### Locating a chosen minimum optical phonon frequency within crystals of space group Cm that contain nitrogen

Which of 10 crystals of space group Cm that contain nitrogen has a minimum optical phonon frequency of 165.4 cm⁻¹, within 6.0 cm⁻¹? To answer this, I calculated the minimum optical phonon frequency of one candidate after another with GFN1-xTB in tblite. The bulk modulus of each candidate is known from earlier calculations and is listed below.

```
candidate   bulk modulus (GPa)
B6SbN5                  241.60
B5P4N                   182.94
Ti3VC2N2                248.12
Al5GaP5N                 70.98
ScGa4InN6                98.73
Al4In4P7N                68.16
In7As2P3N2               55.87
GaB3P2N2                158.13
InB5As3N3               125.93
HfTi5C3N3               229.02
```

I picked the next candidate using a trend seen in earlier results for crystals of space group Cm that contain nitrogen, where those with a higher bulk modulus mostly also have a higher minimum optical phonon frequency.

The first candidate is In7As2P3N2, whose minimum optical phonon frequency comes out as 17.6 cm⁻¹. The value is below the target. Moving to a higher bulk modulus, I calculated B6SbN5, whose bulk modulus is 241.60 GPa, and found 123.4 cm⁻¹. Since the result falls short of the target, the next candidate has a higher bulk modulus. I took Ti3VC2N2 (248.12 GPa) and obtained 188.2 cm⁻¹. Based on the results so far and the rule that guided the search, the crystal I was looking for should have a bulk modulus between 241.60 GPa and 248.12 GPa. None of the candidates I had not yet tried falls in that range, so I ended the search after three runs. The closest result was that of Ti3VC2N2, with 188.2 cm⁻¹.